**Determination of the share of Rh replaced by Au at which ScRh (CsCl type) attains a specified lattice parameter a**

Calculations with PET-OMAD-S in UPET are carried out at several values of the share of Rh replaced by Au until the lattice parameter a of ScRh (CsCl type) lies within 0.0100 Å of 4.7482 Å. Only the settings 0, 33.3, 66.7 and 100 % may be used for the runs.

A first run at 66.7 % gives 4.6461 Å. This is too low, and a single run cannot show which way to move, so a second run is made at 0 %. It gives 4.5018 Å. The previous step led away from the target. Reversing direction, a run at 100 % yields 4.7432 Å. That result lies within the tolerance, and the search is complete.